Dependence of the lattice parameter c of In8Sb7As (Fmm2) on share of In replaced by Al

Target: a lattice parameter c of 12.18 Å ± 0.04 Å for In8Sb7As (Fmm2). Parameter varied: share of In replaced by Al. Method: PBEsol, VASP. The protocol allows calculations at 0, 25, 50, 87.5 and 100 % and at no intermediate or further settings.

First setting: 87.5 %. Result: 12.29 Å.

This is too high. As the direction is not yet known, a second run is made at 100 %, giving 12.20 Å. With this result inside the tolerance, the search is concluded.